### Setting the biaxial strain in the (001) plane so that ZrHf3O8 (P-42m) has the required volume per atom

Which biaxial strain in the (001) plane gives ZrHf3O8 (P-42m) a volume per atom of 11.389 Å³, within 0.020 Å³? Runs with PBE in Quantum ESPRESSO settle this. Calculations can only be run at the following settings: 0, +0.8, +1.6 and +2.4 %.

Starting at +0.8 %, the calculation gives 11.534 Å³.
At present the value is too high. It is known that stretching a crystal usually gives it more volume, so the search moves to 0 %. This gives 11.387 Å³.
This is within the tolerance of the target, so the search ends here.
Interpolation between the runs puts the exact value of 11.389 Å³ at about +0.011 %.